### Finding the biaxial strain in the (001) plane that gives BaSr3O4 (Pm-3m) a chosen density

The aim is a density of 5.19 g/cm³ for BaSr3O4 (Pm-3m), within 0.01 g/cm³, and the setting to vary is the biaxial strain in the (001) plane. Each run is a HISS calculation in the unnamed plane-wave code. The runs I have available cover -2, -1, 0, +1 and +2 % and nothing in between.

The first run, at +1 %, gives 5.26 g/cm³.

I have a value that is too high. Because stretching a crystal usually lowers its density, the next setting to try is +2 %, and it yields 5.19 g/cm³. The result lies within the tolerance of the target, so I am done after two runs.